The question is which of 11 films with (11-20) faces reaches an ionisation energy of 5.344 eV to within 0.090 eV. Candidates are calculated one after another with HSE06 in the unnamed code. Structural relaxation preceded these calculations and was done with r2SCAN.

For each candidate, the band gap is already available from previous calculations, as follows.

| candidate | crystal structure | film | band gap (eV) |
|---|---|---|---|
| AlGa2InSb4(11-20) | R3m | 11.0 Å | 1.08 |
| Si6GeC(11-20) | R3m | 3.7 Å | 1.07 |
| Sc2BiP(11-20) | P6_3/mmc | 3.8 Å | 1.40 |
| SnPbSe2(11-20) | R-3m | 17.3 Å | 0.98 |
| AlGa2In2Sb5(11-20) | R3m | 4.5 Å | 1.70 |
| WO3(11-20) | P6/mmm | 12.4 Å | 1.86 |
| ScInN2(11-20) | R-3m | 8.2 Å | 0.91 |
| CsCrS2(11-20) | R-3m | 7.3 Å | 1.55 |
| MgMoN2(11-20) | P6_3/mmc | 4.3 Å | 0.50 |
| GaAlN2(11-20) | R3m | 6.3 Å | 3.23 |
| ScGaCu2O4(11-20) | P-3m1 | 6.2 Å | 2.43 |

The choice is guided by earlier results for films with (11-20) faces: in most of them, a larger band gap is accompanied by a higher ionisation energy. The calculation of WO3(11-20), as first candidate, yields 8.051 eV. Since the value lies above the target, MgMoN2(11-20) is chosen for its smaller band gap of 0.50 eV. Its result is 4.152 eV. The last two results, taken on a straight line, point to a band gap of about 0.92 eV. The next candidate is therefore ScInN2(11-20) (0.91 eV), giving 4.308 eV. Below target. Next: CsCrS2(11-20), larger band gap (1.55 eV). Result: 3.782 eV. For CsCrS2(11-20) the value moved in the wrong direction. The band gap is thus not the only factor, and further candidates are calculated. Since the value lies below the target, AlGa2In2Sb5(11-20) is chosen for its larger band gap of 1.70 eV. Its result is 5.270 eV. The result matches the target of 5.344 eV, so this crystal is the one looked for, found after five runs.